Among 11 films that contain oxygen, a crystal with an ionisation energy within 0.100 eV of 7.775 eV is sought. Each candidate is calculated in turn with LDA, using CP2K. The following table gives each candidate with its mean nearest-neighbour distance, taken from earlier calculations.

| candidate | crystal structure | film | mean nearest-neighbour distance (Å) |
|---|---|---|---|
| TiSiO4(100) | Cmmm | 9.4 Å | 1.7656 |
| Cu6Ag2SeO3(0001) | – | 12 Å, Se at the surface | 1.9214 |
| La2O3(0001) | P-3m1 | 12.1 Å | 2.4049 |
| TiSnO4(010) | Cmmm | 10.0 Å | 1.9429 |
| AlCoO3(10-11) | R-3 | 7.9 Å | 1.7930 |
| CdGeO3(11-20) | R-3c | 7.9 Å | 1.9107 |
| LaYO3(11-20) | P3m1 | 7.6 Å | 2.1951 |
| CaSnO3(10-11) | R-3 | 13.6 Å | 2.0508 |
| Mg2ZnSnO4(110) | – | 8 Å, Sn at the surface | 2.0941 |
| LaSO(110) | Cmce | 8.1 Å | 2.1912 |
| AlGaCu2O4(10-10) | P-3m1 | 12.6 Å | 1.8545 |

Since earlier results for films that contain oxygen mostly pair a larger mean nearest-neighbour distance with a lower ionisation energy, the candidates are chosen accordingly. A first calculation for CdGeO3(11-20) gives 6.869 eV. This lies below the target. With its smaller mean nearest-neighbour distance of 1.7656 Å, TiSiO4(100) is calculated next and gives 7.819 eV. This meets the target: TiSiO4(100), at 7.819 eV.